The biaxial strain in the (10-10) plane at which the volume per atom of YZnPO (R-3m) reaches 15.877 Å³, within 0.030 Å³, was sought by calculations at the PBEsol level with VASP. For this search, computations are limited to the settings -1.6, -0.8, 0, +0.8 and +1.6 %.

The first run, at +1.6 %, gave 16.369 Å³. A value that is too high has been obtained up to this point. Since stretching a crystal usually gives it more volume, the setting +0.8 % is selected next, and the result is 16.197 Å³.

A straight line through the last two runs reaches the target at about −0.69 %. The nearest available setting, −0.8 %, was used next and gave 15.858 Å³. The target of 15.877 Å³ is thus met within the tolerance, and the search is ended after three runs.

The runs are summarized below in chronological order.

```
strain (%)  volume per atom (Å³)
1.6                       16.369
0.8                       16.197
−0.8                      15.858
```